Question: at which biaxial strain in the (10-10) plane does K5AuAs2 (P6_3/mmc) reach a mean nearest-neighbour distance of 3.0010 Å, to within 0.0020 Å? The answer comes from PBEsol calculations run in VASP 6.6.1. We only have calculations at -0.8, 0, +0.8 and +1.6 %, so those are the settings to choose from.

The first run, at 0 %, gives 2.9845 Å. So far the result is too low. We know that stretching a crystal usually moves its atoms apart, so the search moves to +0.8 %. That run gives 2.9918 Å. The last two points, joined by a straight line, hit the target at about +1.81 %. At +1.6 %, the nearest setting on offer, the result is 3.0001 Å. This is close enough to the target of 3.0010 Å, and the search ends after three runs.